We are looking among 12 crystals of space group Pnnm for one with a maximum zone-centre phonon frequency without LO shift of 714 cm⁻¹, to within 10 cm⁻¹. Each candidate is calculated separately with r2SCAN in VASP. Earlier calculations give the volume per atom for each candidate, as listed below.

| candidate | volume per atom (Å³) |
|---|---|
| PtO2 | 10.795 |
| NiAs2 | 16.243 |
| OsSb2 | 21.672 |
| RuAs2 | 16.878 |
| FeS2 | 13.473 |
| NiSb2 | 21.108 |
| MgCl2 | 21.487 |
| FeP2 | 12.551 |
| OsP2 | 14.792 |
| FeTe2 | 21.144 |
| SrCl2 | 32.787 |
| CaBr2 | 33.087 |

To pick candidates we lean on earlier results for crystals of space group Pnnm: those with a larger volume per atom mostly have a lower maximum zone-centre phonon frequency without LO shift.

The first candidate is OsP2. Its maximum zone-centre phonon frequency without LO shift comes out as 539 cm⁻¹.

Below target, so we go to PtO2, whose volume per atom is smaller at 10.795 Å³. Result: 709 cm⁻¹.

That meets the target of 714 cm⁻¹ within the tolerance, and the search stops here.